### Minimum direct gap of crystals of three elements: locating a target value

Which of the 12 crystals of three elements has a minimum direct gap of 2.77 eV, within 0.20 eV, is found by calculating candidates in turn with PBE0 in PySCF. Before these calculations, the structures were relaxed with LDA. The candidates, with their known mean atomic mass:

| candidate | structure | mean atomic mass (u) |
|---|---|---|
| BaZrO3 | cubic perovskite | 55.31 |
| In3AsP2 | P3m1 | 80.22 |
| In4AsP3 | Amm2 | 78.39 |
| Al2AsP | Pmn2_1 | 39.96 |
| In2AsP | Pmn2_1 | 83.88 |
| Al2BiSb | P-4m2 | 96.18 |
| AlIn3As4 | Cm | 83.89 |
| Al3BN4 | P3m1 | 18.47 |
| Al4AsP3 | Amm2 | 34.47 |
| AlIn2Sb3 | P3m1 | 103.65 |
| Cd2SeS | Pmn2_1 | 83.96 |
| In3BN4 | P3m1 | 51.41 |

Within crystals of three elements, earlier results show that candidates with a higher mean atomic mass mostly have a smaller minimum direct gap. The next candidate is chosen accordingly.

1. We start with In3BN4. The result is 1.94 eV.
2. The value is below the target. The next candidate, Al2AsP, has a lower mean atomic mass of 39.96 u and yields 2.81 eV.

This crystal meets the target 2.77 eV within the tolerance, so it is the one sought. The search ends after two runs.